For HgSe (zinc blende), the shortest interatomic distance is to be brought to 2.628 Å, within 0.006 Å, by varying the isotropic strain. Calculations with PBE in the unnamed plane-wave code supply the values. Results can be obtained at -3, -2.5, -2, -1.5, -1, -0.5, 0, +0.5, +1, +1.5 and +2 %, but not at intermediate settings.

The search begins at 0 %, which gives 2.711 Å.

The value so far is too high. Since stretching the lattice lengthens the bonds, the next setting is -1 %. It gives 2.684 Å.

A linear estimate from the last two results puts the target near -3.07 %. The closest setting available, -3 %, gives 2.629 Å.

This is within the tolerance, and the search ends.